Target: transverse strain of ZrAl4C4 (P-3m1) equal to -0.230 %, tolerance 0.040 %. Variable: strain along [1-100] under uniaxial stress. Method: PET-MAD-S 1.6. Program: UPET 0.3.1. Runs are available only at the following settings: -2, -1, +1 and +2 %.

The first run is made at -2 % and gives 0.411 %.

Because a crystal that is stretched in one direction usually shrinks across it, and the value obtained so far is too high, the search moves to +1 %. This run gives -0.206 %. This is within the tolerance, and the search ends.